### Tuning the minimum optical phonon frequency of Si3N4 (P6_3/m) by biaxial strain in the (0001) plane

We searched for the biaxial strain in the (0001) plane that brought the minimum optical phonon frequency of Si3N4 (P6_3/m) to 145.6 cm⁻¹, to within 2.0 cm⁻¹, using MACE-MPA-0+D3(BJ) calculations in MACE 0.3.16. Only a fixed set of settings was available for the simulations: -2.4, -1.2, 0, +1.2 and +2.4 %.

The first run, at +2.4 %, gave 190.5 cm⁻¹. An extreme setting opened the search and produced a value above the target. The next step therefore went the only way left, to 0 %, where the result was 173.4 cm⁻¹. That step went the right way but not far enough, so the next run was at −1.2 %, further on. It gave 161.2 cm⁻¹. A linear estimate from the last two runs put the target near −2.7 %, so the run was made at −2.4 %, the closest setting available. It gave 146.9 cm⁻¹. This result fell within the tolerance, so no further runs were needed. In all, the search took four runs.